This search concerns NbMoN2 (P-3m1). We want its lattice parameter a to come to 2.853 Å, within 0.002 Å, by choosing the pressure. Each setting is calculated with LDA in VASP 6.6.1. Settings in between cannot be run. The allowed settings are 0, 5, 10 and 15 GPa.

A first run at 0 GPa gives 2.882 Å. So far the result is too high. Since pressure usually shortens the lattice parameters, we move to 5 GPa. The result is 2.868 Å. Draw a straight line through the last two results. It meets the target near 10.4 GPa. The closest setting we can use is 10 GPa, which gives 2.854 Å. The value lies within the tolerance. We stop after three runs.